Target electron affinity: 4.18 eV, within 0.09 eV. Candidates: 9 films with (010) faces. Calculated one by one, revPBE+D3(BJ), VASP. Geometry came from an earlier relaxation with PBEsol, not with the method used here.

Each candidate already has a calculated band gap. The values are below.

| candidate | crystal structure | film | band gap (eV) |
|---|---|---|---|
| SrCl2(010) | – | 13 Å, Cl at the surface | 5.336 |
| Sr2ICl3(010) | – | 13 Å, I at the surface | 4.136 |
| In3Sb2P(010) | Imm2 | 20.1 Å | 0.301 |
| CaCdS2O8(010) | Amm2 | 10.4 Å | 3.800 |
| Sr2BrCl3(010) | – | 13 Å, Br at the surface | 4.802 |
| Al5As3P2(010) | Cm | 5.9 Å | 0.345 |
| LiAsSe2(010) | Cc | 13.5 Å | 0.652 |
| Sr2Cl3F(010) | – | 13 Å, F at the surface | 5.095 |
| ZnCd3Te4(010) | Cm | 11.3 Å | 1.719 |

We pick using a trend seen before in films with (010) faces. Those with a larger band gap mostly have a smaller electron affinity. The trend is not assumed beyond films with (010) faces. Began with Sr2Cl3F(010), which gives 1.25 eV. This is below the target, so a crystal with a smaller band gap is next: In3Sb2P(010), with 0.301 eV. It gives 4.14 eV. The crystal we looked for is found. The search ends.